## Finding a wanted mean nearest-neighbour distance among crystals of three elements

Which of 8 crystals of three elements reaches a mean nearest-neighbour distance of 2.4362 Å, within 0.0080 Å? PBEsol calculations in GPAW 26.7.0 test one candidate at a time. Known mean atomic mass of the candidates:

| candidate | structure | mean atomic mass (u) |
|---|---|---|
| Ga4SbAs3 | Cm | 78 |
| Zn3Te2Se | P-3m1 | 88 |
| LiAgSe | P2_1 | 65 |
| NbIrSi | Pnma | 104 |
| TaCo4Mo | F-43m | 85 |
| LaSnB12 | P4/mmm | 28 |
| Fe2CoNi | Heusler | 57 |
| ZrHfS4 | I-4m2 | 66 |

Since a higher mean atomic mass has mostly meant a larger mean nearest-neighbour distance for crystals of three elements in earlier results, the next candidate is picked by its mean atomic mass.

The search starts with Zn3Te2Se, which gives 2.7329 Å.

This is too high. The next candidate should have a lower mean atomic mass. LiAgSe, at 65 u, gives 2.6359 Å.

To come down, the next choice is Fe2CoNi, whose mean atomic mass of 57 u is lower. It gives 2.4349 Å.

With this result the search has found its crystal, after three runs.